For Ni6Ir2Si7Ge (Pm), the goal is a mean nearest-neighbour distance of 2.3123 Å, with a tolerance of 0.0006 Å. The setting to vary is the biaxial strain in the (001) plane, and each run is a PBEsol calculation in VASP 6.6.1. The available runs cover -1, -0.5, 0, +0.5 and +1 % and nothing in between.

A first run at 0 % returns 2.3092 Å.

So far the result is too low, and stretching a crystal usually moves its atoms apart. That points the search toward +0.5 %, where the value becomes 2.3119 Å. This result falls inside the tolerance, and the search stops here.